The density of NaSn3 (Cu3Au type) should reach 8.868 g/cm³, within 0.200 g/cm³. The share of Sn replaced by Bi needed for this is found from PBEsol calculations in VASP 6.6.1. Calculations are available only at the following settings: 0, 16.7, 66.7, 83.3 and 100 %.

At 66.7 %, the first run yields 8.257 g/cm³. The result lies below the target, and one run cannot show which way to move. The run at 0 % gives 6.143 g/cm³. By a linear estimate, the target lies at about 86 %. The next run uses the nearest available setting, 83.3 %, and gives 8.764 g/cm³. With this value inside the tolerance, the search is complete after three runs.